Which of 12 crystals of space group Pmm2 has an effective hole mass of 1.783 mₑ, within 0.060 mₑ? The effective hole mass is calculated with PBE in CP2K, one candidate at a time. We begin from earlier calculations, which give the following band gap for the candidates.

| candidate | band gap (eV) |
|---|---|
| MgCd2SnS4 | 1.2 |
| ScTi2TlS6 | 0.4 |
| Zr2SnPbO6 | 1.7 |
| KScHf2O6 | 2.9 |
| Sr2NbSbO6 | 0.9 |
| ZnCd3Te2SeS | 0.4 |
| BaTiH2S2 | 0.7 |
| Nb2O5 | 1.3 |
| YSc2InN4 | 0.7 |
| HfSi2Ge2Sn3O16 | 1.2 |
| MgZn5S6 | 2.1 |
| Hf3TiSe8 | 0.3 |

In crystals of space group Pmm2, as earlier results show, the effective hole mass is mostly larger where the band gap is larger. This points to which candidate to take. Our first choice is Zr2SnPbO6, and its effective hole mass is 0.578 mₑ. This is too low, so the next candidate should have a larger band gap: KScHf2O6, with 2.9 eV. It gives 1.818 mₑ. This is the crystal we were looking for, so the search ends here.